# Screening single layers that contain chlorine by electron affinity

The task is to find which of 12 single layers that contain chlorine has an electron affinity of 3.606 eV, to within 0.070 eV. We work through the candidates one by one. The calculations use PBE in Quantum ESPRESSO.

Earlier calculations give the band gap for each candidate. They are listed in the table below.

| candidate | band gap (eV) |
|---|---|
| BiCl3 | 3.361 |
| CdCl2 | 3.904 |
| ZnSiCl6 | 3.802 |
| MgMnCl4 | 2.044 |
| Zn3Si2GeCl18 | 2.404 |
| MgCl2 | 5.981 |
| MgZnCl4 | 4.493 |
| SnCl2 | 2.379 |
| LiGaCl4 | 3.317 |
| TlTeCl | 1.134 |
| MgHgCl4 | 2.547 |
| HgCl2 | 2.452 |

The choice was guided by earlier results for single layers that contain chlorine. In that group, those with a larger band gap mostly have a smaller electron affinity.

Our first candidate is MgHgCl4, with a calculated electron affinity of 5.082 eV.

The value is too high, so the next crystal needs a larger band gap. We try MgZnCl4 (4.493 eV) and get 3.466 eV.

A linear estimate from the last two results gives a band gap of about 4.324 eV. CdCl2 is the closest of the remaining candidates, with 3.904 eV. It gives 4.143 eV.

At this point no candidate is left to try in the expected range. The search rule and the earlier results put the band gap of the wanted crystal between 3.904 eV and 4.493 eV. The closest we found was MgZnCl4, at 3.466 eV. The search ends without a crystal that fits.